At which biaxial strain in the (0001) plane does the band gap of GaIn3As4 (R3m) come to 0.389 eV, within 0.006 eV? This is answered by LAK calculations carried out in VASP. Structures relaxed beforehand with r2SCAN were used. Runs are restricted to -0.8, 0, +0.8 and +1.6 %, and no other settings can be used.

Starting at −0.8 %, the result is 0.422 eV. With the end of the range already tried and found too high, the remaining settings all lay on one side. Of these, +0.8 % was chosen next. It gave 0.350 eV.

The linear estimate based on the last two runs is −0.07 %. Taking the nearest available setting, 0 %, yields 0.385 eV. With this, 0.389 eV is matched within the tolerance after three runs, and the search is closed.